At what biaxial strain in the (110) plane does the volume per atom of MoSiGe (I4mm) reach 13.8 Å³, to within 0.1 Å³? We answer this with calculations using PBEsol in VASP 6.6.1. Runs are available only at -2.4, -1.2, 0, +1.2 and +2.4 %, and no intermediate settings may be used.

At 0 %, the starting point, the result is 14.1 Å³. So far the value is too high. Since stretching a crystal usually gives it more volume, the next setting should lie on the side that corrects this, and we therefore try -1.2 %, which gives 13.8 Å³. This falls within the tolerance, and with it the search ends after two runs in all.